**Matching a required electron affinity across films that contain selenium**

Among 13 films that contain selenium, the crystal with an electron affinity of 4.91 eV, within 0.06 eV, was searched for by calculating candidates individually with PBEsol in Quantum ESPRESSO.

Values of band gap for each candidate, taken from earlier calculations, are listed below.

```
candidate           crystal structure                   film  band gap (eV)
Cd3Te2Se(010)                    Imm2                 20.2 Å          0.861
Zn2TeSe(11-20)                    R3m                  4.1 Å          2.403
Be4CdSe5(100)                   I-4m2                  5.6 Å          0.779
MnHgSeS(11-20)                   P3m1                  4.1 Å          0.539
Zn4CdTe2Se3(11-20)                R3m                  8.3 Å          1.644
CsInSe3(010)                   P2_1/c                 11.8 Å          1.604
Zn2SeS(11-20)                     R3m                  5.8 Å          2.109
Cd2SeS(110)                         –  8 Å, S at the surface          0.359
ZnSe2(110)                       Pa-3                  8.8 Å          0.875
Cd2Hg3Te3Se2(100)                Imm2                  6.8 Å          0.796
MnSeO3(100)                      Pnma                  6.0 Å          0.846
LiAsSe2(110)                     C2/m                  5.4 Å          0.404
YHSe(11-20)                     P-6m2                  7.6 Å          1.653
```

Among films that contain selenium, earlier results show that a larger band gap generally goes with a smaller electron affinity. This trend guided the choice of candidates. The search started with CsInSe3(010), yielding 3.11 eV. The result lies below the target. The next candidate, Cd2SeS(110), has a smaller band gap (0.359 eV) and gave 4.89 eV. The search therefore converged on Cd2SeS(110), which gave 4.89 eV, after two runs.